This section asks which biaxial strain in the (0001) plane gives MgZn (WC type) a volume per atom of 17.94 Å³, within 0.03 Å³. Each run is an r2SCAN calculation in the unnamed plane-wave code. The calculations are limited to a fixed set of settings, namely -0.75, 0, +0.75 and +1.5 %.

At +0.75 %, the starting point, the result is 18.16 Å³.

It is well established that stretching a crystal usually gives it more volume. With the current value too high, the sensible next choice is 0 %, and it yields 17.95 Å³. With the result inside the tolerance around the target of 17.94 Å³, the search is complete.